The pressure at which the lattice parameter c of InCuI4 (C2/m) reaches 6.936 Å, within 0.020 Å, is sought by calculations with r2SCAN+D3(BJ) in VASP. Runs are possible only at the following settings: 0, 2, 4 and 8 GPa.

A value of 6.979 Å results from the initial run at 2 GPa. The value obtained so far is too high. Since pressure usually shortens the lattice parameters, 4 GPa was run next, and 6.886 Å was obtained. Between the adjacent settings 2 GPa and 4 GPa the result passes 6.936 Å, but neither run is within the tolerance. The search therefore ends with no setting found. 6.979 Å, for 2 GPa, is the closest value, and a straight line between the two results reaches 6.936 Å at about 2.9 GPa.